We look for a transverse speed of sound of 1.661 km/s, within 0.050 km/s, among 13 crystals that contain sulfur, calculating one candidate at a time with Stillinger-Weber in LAMMPS 22 Jul 2025. This table lists the known mean atomic mass of each candidate.

```
candidate   structure  mean atomic mass (u)
Cd5Se2S3        I-4m2                  81.6
Hg4TeS3         P-4m2                 128.3
Zn5HgSe2S4         Cm                  67.8
ZnHg2S3          P3m1                  93.8
Cd3Hg2Te4S         Cm                 128.1
ZnCd4HgS6          Pm                  75.7
Cd4TeSe2S          Cm                  95.9
Hg4Se3S         P-4m2                 133.9
Zn2CdHgS4        P3m1                  71.5
Hg10TeSe8S         Cm                 139.9
Zn6Te2Se3S         C2                  76.4
Zn4TeSeS2        P3m1                  66.5
Hg8Te6SeS        Amm2                 155.1
```

Among crystals that contain sulfur, a higher mean atomic mass mostly goes with a lower transverse speed of sound, according to earlier results. This helps us choose.

The calculation for Cd5Se2S3, the first candidate, gives 2.659 km/s. Since the value is too high, the next candidate has a higher mean atomic mass: Hg10TeSe8S with 139.9 u, giving 1.503 km/s. Draw a straight line through the last two results: it reaches the target at a mean atomic mass of about 131.9 u. Among those left, Hg4Se3S with 133.9 u is nearest. Its result is 1.567 km/s. Fitting a straight line to the last two points suggests a mean atomic mass of about 125.1 u. The candidate closest to that is Cd3Hg2Te4S (128.1 u): 1.690 km/s. That is close enough to the target of 1.661 km/s, so this crystal is the answer.